Aim: find the biaxial strain in the (110) plane at which TaVSi2As2 (P4mm) has a volume per atom of 15.511 Å³, within 0.040 Å³, using LDA in the unnamed code. The only available settings are 0, +1.2, +2.4 and +3.6 %.

First run at +2.4 %: 15.191 Å³.

The current result is too low. This points to +3.6 %, because stretching a crystal usually gives it more volume, and the run at +3.6 % gives 15.494 Å³.

The target, 15.511 Å³, is reached within tolerance, so the search ends here after two runs.